**Screening crystals of space group P4/mmm for a specified density**

Among 14 crystals of space group P4/mmm, a density of 8.63 g/cm³, within 0.20 g/cm³, is sought. Each candidate is calculated in turn with PBE in GPAW 26.7.0. For all candidates the mean atomic mass is known and listed below.

| candidate | mean atomic mass (u) |
|---|---|
| CaCdF4 | 38.1 |
| CaOsSeO2 | 68.3 |
| GePb3Te4 | 150.6 |
| HfVGe2 | 93.7 |
| CdPbSe2 | 119.4 |
| TaRuCN | 77.0 |
| Sn2SN | 70.9 |
| LaSnPb2 | 168.0 |
| Ba2SbI | 130.8 |
| ZnSnS2 | 62.1 |
| VZn2Al | 52.2 |
| Al2CuRu | 54.6 |
| HfVB2 | 62.8 |
| CoPdSi4 | 46.3 |

Within crystals of space group P4/mmm, earlier results show mean atomic mass and density mostly rising together, a higher mean atomic mass with a higher density. This guides the search.

The search starts with CaOsSeO2, which gives 6.78 g/cm³. The value falls short of the target, so the next candidate has a higher mean atomic mass. HfVGe2, at 93.7 u, gives 8.44 g/cm³. The result is within the tolerance. This crystal is the one sought, found after two runs.